It is to be determined at which strain along [0001] under uniaxial stress a density of 6.98 g/cm³ ± 0.01 g/cm³ is obtained for SrTiSnPbO6 (R3m). PBE calculations are run in VASP for this. No settings other than -1.5, -0.75, 0, +0.75 and +1.5 % are accessible for the runs.

A starting run at 0 % yields 7.01 g/cm³. Because stretching a crystal usually lowers its density, a value that is too high indicates on which side the next setting should lie. The setting +0.75 % was taken and yielded 6.98 g/cm³. With this, the target of 6.98 g/cm³ is met within the tolerance, and the search is ended.